### Selection of a crystal by volume per atom from crystals that contain titanium

Among 11 crystals that contain titanium, we search for one with a volume per atom of 11.08 Å³, within 0.20 Å³. Candidates are calculated one at a time with PBEsol in VASP. The table lists the known mean atomic mass of every candidate.

| candidate | structure | mean atomic mass (u) |
|---|---|---|
| Ba2TiPbO6 | Pmm2 | 62.57 |
| Ti2TaN3 | Immm | 53.12 |
| Ba2TiTe4 | I4/mmm | 118.99 |
| TiAlW4 | Cmmm | 135.03 |
| TiNbN2 | P-6 | 42.20 |
| Ti3CoSi4 | Pm | 39.36 |
| Mg2HfTiO6 | I4/m | 37.10 |
| HfTiSO | P3m1 | 68.60 |
| TiRuMo2CN | Imm2 | 61.14 |
| Ti2SeS | P-6m2 | 51.69 |
| Ti2NbVSi8 | Amm2 | 38.69 |

Among crystals that contain titanium, a higher mean atomic mass has mostly gone with a larger volume per atom in earlier results. The search uses this as a guide.

The first candidate is TiAlW4, with a volume per atom of 15.54 Å³. Too high, so we move to a lower mean atomic mass: Ba2TiTe4, with 118.99 u, gives 34.46 Å³. Ba2TiTe4 takes the result further from the target, contrary to expectation from its mean atomic mass. Other factors matter, and the search continues. Since the value exceeds the target, Mg2HfTiO6 follows, with a lower mean atomic mass (37.10 u) and a result of 11.17 Å³. This is within tolerance of the target, 11.08 Å³, so this crystal is the one sought. The search took three runs.